The volume per atom of Al2Cu (I4/mcm) should come to 14.26 Å³ (tolerance 0.01 Å³). The strain along [100] under uniaxial stress is varied, and each setting is calculated with r2SCAN in the unnamed code. We can set up runs at -2.25, -1.5, -0.75 and 0 % and at no other setting.

First run at 0 %: 14.40 Å³. So far the value is too high. Known from physics: stretching a crystal usually gives it more volume. Next run uses -0.75 % and gives 14.35 Å³. The last two runs, joined by a straight line, put the target near -2.10 %. Next is -2.25 %, the nearest available, with 14.27 Å³. This meets the target of 14.26 Å³. Search ends.